## Band gap among crystals that contain lanthanum

Using PW91 in GPAW, the band gap of 10 crystals that contain lanthanum is calculated one candidate at a time until one lies within 0.3 eV of 4.3 eV. The following table gives each candidate with its formation energy, taken from earlier calculations.

```json
[
  {"candidate": "La2O3", "structure": "P-3m1", "formation energy (eV/atom)": -3.4456},
  {"candidate": "LaH2", "structure": "fluorite", "formation energy (eV/atom)": -0.6494},
  {"candidate": "LaLuF6", "structure": "P2/m", "formation energy (eV/atom)": -4.0370},
  {"candidate": "La2ScAlO6", "structure": "P4/mmm", "formation energy (eV/atom)": -3.3603},
  {"candidate": "LaYO3", "structure": "P3m1", "formation energy (eV/atom)": -3.4959},
  {"candidate": "LaLuO3", "structure": "P3m1", "formation energy (eV/atom)": -3.4261},
  {"candidate": "LaGa2", "structure": "P6/mmm", "formation energy (eV/atom)": -0.6931},
  {"candidate": "LaCu2", "structure": "P6/mmm", "formation energy (eV/atom)": -0.2485},
  {"candidate": "LaH2F", "structure": "P6/mmm", "formation energy (eV/atom)": -1.6777},
  {"candidate": "LaYF6", "structure": "P2/m", "formation energy (eV/atom)": -4.1188}
]
```

Since earlier results for crystals that contain lanthanum mostly pair a higher formation energy with a smaller band gap, the candidates are chosen accordingly. Starting with LaCu2, the result is 0.0 eV. The value is too low, so we turn to La2ScAlO6, whose formation energy is lower at -3.3603 eV/atom. Its result is 3.0 eV. This is too low, so a crystal with a lower formation energy is next: LaYF6, with a formation energy of -4.1188 eV/atom. It gives 6.6 eV. A straight line through the last two results puts the target at a formation energy of about -3.6342 eV/atom. Of the remaining candidates, LaYO3 comes nearest (-3.4959 eV/atom) and gives 4.0 eV. With a result inside the tolerance, this is the crystal sought, found after four runs.